## Selection by formation energy within a set of crystals of four elements

We sought to identify which of 10 crystals of four elements has a formation energy of -2.269 eV/atom, to within 0.100 eV/atom, by calculating the formation energy of one candidate at a time with r2SCAN in VASP 6.6.1. Prior calculations have established the mean nearest-neighbour distance of all the candidates, and we summarise them as follows.

| candidate | structure | mean nearest-neighbour distance (Å) |
|---|---|---|
| Y2GaInO6 | R3 | 2.0796 |
| Ga2CdGeAs4 | I-42m | 2.4696 |
| LaYH2O4 | P-1 | 1.6305 |
| Hf2AlW2C3 | P-3m1 | 2.2723 |
| MgScNO | P4/mmm | 2.1851 |
| K2ZrMoO6 | P4/mmm | 2.1358 |
| Al4TeSeS2 | Fmm2 | 2.4890 |
| InAuPdSb | F-43m | 2.9832 |
| Zn5HgSe2S4 | P3m1 | 2.3669 |
| In2CuAu4Sn | Pmm2 | 2.7636 |

The selection relied on a trend seen in earlier results for crystals of four elements, in which a larger mean nearest-neighbour distance usually accompanies a higher formation energy.

In2CuAu4Sn was calculated first, with a formation energy of -0.090 eV/atom.

To lower the value, a candidate with a smaller mean nearest-neighbour distance was selected. Y2GaInO6, with 2.0796 Å, gave -2.861 eV/atom.

A linear estimate based on the two latest results puts the target near a mean nearest-neighbour distance of 2.2257 Å. The nearest remaining candidate is MgScNO, with 2.1851 Å, which yielded -2.544 eV/atom.

Linear estimation from the two most recent results points to a mean nearest-neighbour distance of about 2.2766 Å. Among the remaining crystals, Hf2AlW2C3, with 2.2723 Å, is closest and gave -0.415 eV/atom.

On the basis of the results obtained so far and the rule that guided the search, the sought crystal should have a mean nearest-neighbour distance between 2.1851 Å and 2.2723 Å. None of the untried candidates falls within this range. The closest value found was that of MgScNO, at -2.544 eV/atom.